## Finding a target density for BaHg2As2 (I4/mmm) by varying the strain along [110] under uniaxial stress

At which strain along [110] under uniaxial stress does the density of BaHg2As2 (I4/mmm) reach 9.072 g/cm³, within 0.007 g/cm³? We answer this with calculations using WC in SIESTA 5.4.2. Runs are available at -2.4, -1.2, 0, +1.2 and +2.4 % and at no other settings.

We start at 0 % and get 9.149 g/cm³. Our current value is too high. Because stretching a crystal usually lowers its density, the next run uses +1.2 %, and the result is 9.110 g/cm³.

A straight line through the last two runs reaches the target at about +2.4 %. The nearest available setting is +2.4 %, which gives 9.069 g/cm³. This lies within the tolerance, so we are done.